I looked for the biaxial strain in the (0001) plane at which the in-plane stress of VMoSe2S2 (P-6m2) reaches 1.6 GPa, within 0.3 GPa, by calculating it with PBE+D3(BJ) in GPAW. Only -1.5, -0.75, +0.75 and +1.5 % can be used as settings.

I started at -1.5 %, which gives -3.5 GPa. I found the value to be too low. As more stretching needs more tensile stress, the next setting to try was +0.75 %, and it gave 1.7 GPa.

The value is within the tolerance, so the search was complete after two runs. By interpolation between the runs, the value of exactly 1.6 GPa corresponds to roughly +0.707 %.